# The pressure needed for a given density of ZrTiO4 (P-4m2)

The question here is at which pressure the density of ZrTiO4 (P-4m2) reaches 5.405 g/cm³, within 0.020 g/cm³. Calculations with PBEsol in VASP answer it. Since the calculations can only be done at 0, 5, 10 and 20 GPa, the question really comes down to which of these settings gets closest.

At 5 GPa, the starting point, the result is 5.546 g/cm³.

The current result is too high, and pressure raises the density. Putting those two together, the next setting to try was 0 GPa. It gave 5.403 g/cm³.

That is close enough to 5.405 g/cm³, so no further runs were needed.

Exactly 5.405 g/cm³ would lie at about 0.07 GPa, judging by interpolation between the runs.